We want to find the strain along [100] under uniaxial stress that brings the volume per atom of ThGeSe (I4/mmm) to 23.34 Å³, give or take 0.02 Å³, using PBEsol in the unnamed plane-wave code. Runs can be done at -2.4, -1.2, 0, +1.2 and +2.4 %, but not at any setting in between or beyond.

A first calculation at +2.4 % yields 23.58 Å³. Physics helps here: stretching a crystal usually gives it more volume. As the current value is too high, we move to 0 %. The result is 23.35 Å³. That falls close enough to 23.34 Å³, and the search is done.